Among 10 crystals that contain fluorine, which one has a band gap of 2.4 eV, to within 0.3 eV? Candidates are calculated one after the other with HSE06@PBE in GPAW 26.7.0. The crystal structures used in these calculations had previously been relaxed with r2SCAN.

The known values of mean atomic mass for the candidates are given below.

\begin{tabular}{lr}
\hline
candidate & mean atomic mass (u) \\
\hline
CsGeF3 (R3c) & 52.51 \\
YAlF6 (P4/mmm) & 28.73 \\
Cs3KP2O6F2 (Pmn2\_1) & 45.27 \\
Li3InF6 (Fm-3m) & 24.96 \\
Cs2PO3F (Pnma) & 51.97 \\
ZnBe2F6 (C222) & 21.93 \\
La2Lu2N3F3 (Pm) & 72.68 \\
NaMgF3 (Pnma) & 20.86 \\
RbKMg2F6 (Fm-3m) & 28.72 \\
K3MoF6 (Fm-3m) & 32.72 \\
\hline
\end{tabular}

Previous calculations on crystals that contain fluorine show a tendency for the band gap to be smaller when the mean atomic mass is higher. This tendency informs the choice of the next candidate.

For Cs3KP2O6F2, the first crystal considered, the calculation gives 6.5 eV.

As the result is too high, a candidate with a higher mean atomic mass is taken next. For La2Lu2N3F3 (72.68 u), the calculation gives 2.3 eV.

This crystal meets the criterion, and no further candidates need to be examined.